### On the pressure required for a chosen lattice parameter a in TiCu (WC type)

The aim is to find the pressure at which TiCu (WC type) has a lattice parameter a of 2.625 Å, to within 0.002 Å. Each run uses PBEsol in VASP. Calculations are available only at 0, 1.5, 3 and 4.5 GPa.

At 0 GPa, the starting point, the result is 2.649 Å. So far the result is too high. It is known that pressure usually shortens the lattice parameters. The search therefore moves to 1.5 GPa, which gives 2.637 Å.

A straight line through the last two runs reaches the target at about 3.0 GPa. The nearest available setting is 3 GPa, which gives 2.625 Å. This meets the tolerance. The search is complete.

The following table summarises each run in turn, from first to last.

```
pressure (GPa)  a (Å)
0               2.649
1.5             2.637
3               2.625
```